### Screening crystals that contain niobium for a given density of states near the Fermi level

Among 10 crystals that contain niobium, one with a density of states near the Fermi level of 1.48 states/eV per atom, within 0.04 states/eV per atom, is sought. Calculations use PBEsol in the unnamed code, for one candidate at a time.

The volume per atom of each candidate is known from earlier calculations. The values are listed below.

```
candidate	volume per atom (Å³)
TaNbC2 (P-4m2)	13.787
TaNbP2 (P4/mmm)	15.785
Nb2CuAuSi4 (P-4m2)	14.574
Nb4W5 (P-3m1)	16.393
Ti5Nb (P-62m)	16.932
HfNbC2 (P4/mmm)	11.567
NbMoSi4 (P4/mmm)	13.845
TiNbAlW (P4mm)	16.133
Ti2TaNbC4 (P4/mmm)	10.482
Ti2TaNbW4 (P2/m)	16.079
```

In earlier results for crystals that contain niobium, the volume per atom and the density of states near the Fermi level mostly rise together. A larger volume per atom thus points to a higher density of states near the Fermi level. This guides the choice.

1. Ti2TaNbW4 is calculated first. It gives 1.15 states/eV per atom.
2. Since the result is too low, Ti5Nb comes next. Its volume per atom of 16.932 Å³ is larger. The calculation gives 1.50 states/eV per atom.

The crystal matches the target within the tolerance. The search ends.